The question is which biaxial strain in the (001) plane gives Ge7SnTe3Se5 (Pm) a volume per atom of 26.432 Å³, allowing 0.090 Å³. It is settled by rev-vdW-DF2 calculations in Quantum ESPRESSO. The data cover the settings 0, +1.5, +3 and +4.5 % and no others.

A first calculation at +3 % returns 26.999 Å³. At this point the value is too high. From physics, stretching a crystal usually gives it more volume, so 0 % comes next, with a result of 25.804 Å³.

On a straight line through the previous two results the target falls at about +1.6 %. Running at +1.5 %, the nearest setting, gives 26.407 Å³. That result meets the target of 26.432 Å³ within the tolerance, so no further runs are needed.